Goal: a density of 5.648 g/cm³ for Cu4AgAs3S4 (Pm), within 0.040 g/cm³, by choosing the pressure. Method: PBE, run in VASP. Runs are available only at 0, 2, 4 and 8 GPa.

At 0 GPa, the first run yields 4.918 g/cm³. At this point the value is too low. A known fact helps here: pressure raises the density. It points the search toward 2 GPa. The value for 2 GPa is 5.087 g/cm³.

A linear estimate from the last two runs points to about 8.6 GPa. The closest setting we can use is 8 GPa. The result there is 5.658 g/cm³. This falls within the tolerance. No further runs are needed.